Our candidates are 8 crystals of space group F-43m. The goal is a transverse speed of sound of 3.1 km/s, within 0.1 km/s. Each calculation uses PBEsol in the unnamed code and covers one crystal.

The table below lists the volume per atom for every candidate, taken from earlier calculations.

| candidate | volume per atom (Å³) |
|---|---|
| CrCoRuSi | 11.8 |
| TiAlCuRh | 13.6 |
| SiPb6O8 | 19.7 |
| SiSn6O8 | 18.2 |
| NbRuMo2 | 15.4 |
| AlAgRhRu | 14.2 |
| SiGe6O8 | 15.8 |
| InCu4Ag | 13.8 |

Earlier results give us a rule of thumb for crystals of space group F-43m. When the volume per atom is larger, the transverse speed of sound is mostly lower. This guides which candidate we try.

The first candidate is InCu4Ag. Its transverse speed of sound comes out as 2.1 km/s. The result is too low. We move to a smaller volume per atom and take CrCoRuSi (11.8 Å³). It gives 3.1 km/s. It meets the target within the tolerance. We have found our crystal.